### Matching a target Young's modulus among crystals that contain hafnium

Which of 11 crystals that contain hafnium has a Young's modulus of 70 GPa, within 8 GPa? The Young's modulus is calculated with SevenNet-l3i5+D3(BJ) in SevenNet, one candidate at a time. Earlier calculations already give the formation energy of each candidate:

| candidate | structure | formation energy (eV/atom) |
|---|---|---|
| ZrHfGe2O8 | I-4m2 | −2.611 |
| HfTiPb2O6 | P4mm | −2.500 |
| Zr2HfSe6 | C2/m | −1.326 |
| HfO2 | rutile | −3.586 |
| HfO2 | P2_1/c | −3.626 |
| ZrHfSe3S | Pm | −1.410 |
| HfTiSe4 | Pc | −1.075 |
| Y4HfTi3O14 | R-3m | −3.448 |
| Ca2HfSnO6 | P2_1/c | −2.946 |
| BaCaHf2O6 | P4/mmm | −3.408 |
| Hf2SiSnO8 | I-4m2 | −2.818 |

The choice is guided by a trend seen earlier for crystals that contain hafnium: those with a higher formation energy tend to have a lower Young's modulus. For the first candidate, ZrHfGe2O8, the calculated Young's modulus is 223 GPa. Too high, so the next pick has a higher formation energy. That is HfTiSe4, at −1.075 eV/atom, and it comes out at 75 GPa. That matches 70 GPa closely enough, so this crystal is the one.